# Finding the share of P replaced by As that gives CdGeP2 (I-42d) a target band gap

Calculations with r2SCAN in the unnamed plane-wave code are used to find out at which share of P replaced by As the band gap of CdGeP2 (I-42d) equals 1.250 eV, to within 0.040 eV. Calculations are possible at 0, 25, 50 and 75 %. Settings in between these values are not covered.

The starting point is 50 %, and the result there is 0.669 eV. The value is too low. Since one run alone does not tell which direction raises it, a second run follows at 25 %, giving 0.946 eV.

This is closer, but the target has not yet been reached. The next run continues in the same direction, at 0 %, and gives 1.247 eV. This result is within the tolerance, so the search ends here.